Search among crystals of three elements for a given formation energy

We seek, among 12 crystals of three elements, one whose formation energy is -0.4352 eV/atom within 0.1000 eV/atom, calculating the formation energy of one candidate at a time with WC in SIESTA. Each candidate, with its mean atomic mass, which is already known:

```
candidate,mean atomic mass (u)
CuPd2Sn3 (R-3c),105.4
WMoO6 (Pmm2),47.0
Co3Bi2P2 (C2/m),93.8
CoCuMo6 (Pm-3),87.3
Ta3VO10 (Amm2),53.8
Cd5Se4S (I-4m2),91.0
Zn2Cd3Te5 (R3m),110.6
MgMn4O8 (R-3m),28.6
NbReB (Fmmm),96.6
ZnSiO3 (R-3),28.3
Ag2AuSn3 (Cmmm),128.1
Co2SiGe (P2_1/c),54.6
```

Among crystals of three elements, a higher mean atomic mass has mostly gone with a higher formation energy in earlier results. The choice of candidate follows this trend.

1. First, MgMn4O8. Result: -2.0191 eV/atom.
2. The result falls short of the target. Next: CoCuMo6, whose mean atomic mass is higher (87.3 u). Result: 0.1229 eV/atom.
3. The result exceeds the target. Next: Co2SiGe, whose mean atomic mass is lower (54.6 u). Result: -0.4000 eV/atom.

The target is -0.4352 eV/atom, and this crystal meets it. Total: three runs.